For Sn (I4_1/amd), we search for the strain along [001] under uniaxial stress that yields a uniaxial stress of −0.4 GPa within 0.1 GPa, running HSE06 calculations in the unnamed code. Runs are available at -1, -0.5, +0.5 and +1 % and at no other settings.

At −1 %, the first calculation yields −0.9 GPa. The value so far is too low. Since more stretching needs more tensile stress, the search moves to −0.5 %, which gives −0.4 GPa. This meets the target of −0.4 GPa within the tolerance, so no further runs are needed.